We determine at what strain along [001] under uniaxial stress the minimum direct gap of KLaSn2O6 (P4/mmm) comes to 1.825 eV within a tolerance of 0.020 eV. The calculations are carried out with PBE+D3 in CP2K 2026.2. The geometries entering the calculations had been obtained earlier by relaxation with PBEsol. Runs are available at -2, -1, 0, +1 and +2 % and at no other setting.

We begin at 0 %, where the calculation yields 1.757 eV. The result lies below the target. One run alone does not reveal the direction in which to move, so we try +1 % next and obtain 1.682 eV. A straight line through the last two runs reaches the target at about -0.9 %. The nearest available setting is -1 %, and there the calculation gives 1.835 eV. The target of 1.825 eV is thus met within the tolerance, which concludes the search.